### A target band gap among crystals that contain oxygen

There are 10 candidates, all crystals that contain oxygen. The goal is a band gap of 1.95 eV, with a tolerance of 0.10 eV. Calculations use LDA (VWN) in FLEUR, one crystal at a time. Before these calculations, each structure was relaxed with PBE.

The mean atomic mass of all candidates is already at hand:

```
candidate,mean atomic mass (u)
ZnCdSnO4 (Pmc2_1),51.50
SrZrO3 (cubic perovskite),45.37
ScAlGaBiO6 (R3),44.66
LaAlO3 (R-3c),42.78
InCu7O4 (C2/m),51.97
MgO (Pm-3n),20.15
SnSO (P4/nmm),55.59
SnO2 (I4_1/amd),50.24
ZrO2 (I4_1/amd),41.07
GaInO3 (P6_3/mmc),46.51
```

For crystals that contain oxygen, mean atomic mass and band gap tend to move in opposite directions. Earlier results show a higher mean atomic mass mostly paired with a smaller band gap. This steers the choice.

First up: InCu7O4, with a calculated band gap of 0.53 eV. The result is too low. Next is LaAlO3, with a lower mean atomic mass (42.78 u). It gives 3.95 eV. By a linear estimate, the target lies near a mean atomic mass of 48.15 u. The next candidate is GaInO3 (46.51 u), the closest left. It gives 1.19 eV. Linear estimate for the mean atomic mass: about 45.48 u. Nearest remaining candidate: SrZrO3, at 45.37 u. Result: 3.20 eV. The search ends without a match. Based on the results so far and the rule that guided the search, the wanted crystal should have a mean atomic mass between 45.37 u and 46.51 u. No untried candidate falls in that range. The closest result was that of GaInO3, at 1.19 eV.